Calculations with PBEsol in CP2K determine the biaxial strain in the (010) plane that brings the mean nearest-neighbour distance of Ti2SiGe (Pmma) to 2.590 Å within 0.001 Å. Of all settings, only -1, 0, +1 and +2 % can be used for runs.

At 0 % the value is 2.586 Å. The result is too low, and stretching a crystal usually moves its atoms apart. The search therefore continues with +2 %, giving 2.596 Å.

A straight line through the last two runs reaches the target at about +0.8 %. The nearest available setting, +1 %, gives 2.590 Å. The search is complete after three runs, as this result lies within tolerance.

Each run above, listed in sequence:

```json
[
  {"strain (%)": 0, "mean nearest-neighbour distance (Å)": 2.586},
  {"strain (%)": 2, "mean nearest-neighbour distance (Å)": 2.596},
  {"strain (%)": 1, "mean nearest-neighbour distance (Å)": 2.590}
]
```